At which biaxial strain in the (0001) plane does the volume per atom of NiPdO2 (R-3m) come to 10.61 Å³, within 0.02 Å³? We answer this with calculations using r2SCAN-L in VASP. The settings available for the runs were -1, -0.5, 0, +0.5 and +1 %, and no others.

At 0 %, the first calculation gives 10.76 Å³.

The value so far is too high. Since stretching a crystal usually gives it more volume, the next setting should lie on the side that corrects this, so we try -0.5 %, which gives 10.68 Å³.

Going by a straight line through the last two runs, the target lies at about -0.94 %. So the next run is at -1 %, the nearest possible setting, which gives 10.61 Å³.

Since the result now agrees with the target within the tolerance, no further runs are needed.